### A target formation energy among crystals of space group P2_1/c

I look for a formation energy of -0.78 eV/atom, within 0.10 eV/atom, among 14 crystals of space group P2_1/c. The calculations are done with PBEsol in GPAW, one crystal at a time. The table below lists the mean nearest-neighbour distance of every candidate, taken from earlier calculations.

| candidate | mean nearest-neighbour distance (Å) |
|---|---|
| RbBS3 | 2.1997 |
| ZnGeN2 | 1.8978 |
| MnTeSe | 2.4687 |
| La2MgTiO6 | 2.0553 |
| Cu2BiS3 | 2.2631 |
| PdPtSe2S2 | 2.2864 |
| Sn2Sb2O7 | 1.9420 |
| YTaO4 | 2.0110 |
| YCuSe2 | 2.5155 |
| TiSiGe | 2.5368 |
| RhBi2 | 2.6993 |
| HfVO4 | 1.9438 |
| AgP2 | 2.2854 |
| IrBi2 | 2.7086 |

Earlier results tell me that, for crystals of space group P2_1/c, the formation energy mostly follows the mean nearest-neighbour distance. This guides which candidate I try next.

The first candidate is AgP2. It gives -0.04 eV/atom. Too high, then. I move to La2MgTiO6, whose mean nearest-neighbour distance is smaller at 2.0553 Å, and get -3.34 eV/atom. A straight line through the last two results puts the target at a mean nearest-neighbour distance of about 2.2338 Å. Of the crystals left, Cu2BiS3 comes nearest, at 2.2631 Å, and it gives -0.23 eV/atom. From a linear estimate based on the last two results, the target should lie near a mean nearest-neighbour distance of 2.2264 Å. The closest remaining candidate is RbBS3 (2.1997 Å). It gives -0.77 eV/atom. This is close enough to the target of -0.78 eV/atom, so I stop here with this crystal after four runs.